On the strain along [001] under uniaxial stress required for a given band gap of GeO2 (rutile)

The question considered here is which strain along [001] under uniaxial stress gives GeO2 (rutile) a band gap of 3.834 eV, to within 0.020 eV. It is answered with G0W0@PBEsol calculations carried out in VASP. The crystal structures had been relaxed beforehand with PBEsol. The set of settings at which calculations were possible is limited to -1.5, -0.75, 0, +0.75 and +1.5 %.

A first run is made at 0 %, giving 3.669 eV. This falls below the target. A second calculation, at +0.75 %, is needed to determine the direction of change, and it gives 3.565 eV. The last two results, joined by a straight line, indicate a setting of about −1.19 %. The next run uses the closest available value, −1.5 %, and gives 3.878 eV. Since the results at −1.5 % and 0 % bracket the target, a run is made at −0.75 %, which lies between them. The value obtained is 3.773 eV. The search ends without a suitable setting. Although 3.834 eV lies between the results for −1.5 % and −0.75 %, which are adjacent among the available settings, both fall outside the tolerance. Of these, −1.5 % comes closest, giving 3.878 eV, and a straight line between the two results would reach the target near −1.19 %.